Calculations with PBE in SIESTA 5.4.2 are used to identify the pressure that brings the lattice parameter a of VMnO3 (R-3) to 5.0052 Å, within 0.0050 Å. Calculations can be performed only at the following settings: 0, 1.5, 3 and 6 GPa.

A first calculation is carried out at 0 GPa and returns 5.0447 Å.

The result so far is too high. The relation that pressure usually shortens the lattice parameters determines the side on which the search continues, and the calculation at 1.5 GPa yields 5.0311 Å.

A straight line fitted to the last two values meets the target at approximately 4.4 GPa. The run at 3 GPa, the setting closest to this estimate, returns 5.0163 Å.

The last run approached the target but did not reach it. Continuing in the same direction, a calculation at 6 GPa returns 4.9893 Å.

Although the results for the adjacent settings 3 GPa and 6 GPa enclose the target of 5.0052 Å, both lie outside the tolerance. Of the two, 3 GPa gives the closer value, 5.0163 Å. On a linear interpolation the target would be reached at about 4.2 GPa.